### Finding the pressure that gives W3MoO12 (P4mm) the minimum direct gap I want

To find the pressure at which W3MoO12 (P4mm) has a minimum direct gap of 1.871 eV (within 0.005 eV), I ran a series of GLLB-SC calculations with GPAW. These calculations start from structures that had already been relaxed with PBEsol. Only 0, 4, 8, 12 and 16 GPa are available as settings for the runs.

The first run, at 0 GPa, gives 1.830 eV. The first run used the setting at the very end of the range, and its result was too low, so the search continued with the settings on the only side left, beginning with 4 GPa. It gave 1.860 eV. Since the value moved the right way but fell short, 12 GPa comes next and gives 1.907 eV. The target is bracketed by the runs at 4 GPa and 12 GPa. Trying 8 GPa, which lies between the two, gives 1.886 eV. The target of 1.871 eV lies between the results for 4 GPa and 8 GPa, which are neighbouring settings, but neither result is within the tolerance. The closest is 4 GPa at 1.860 eV, and a straight line between the two results would reach the target at about 5.7 GPa.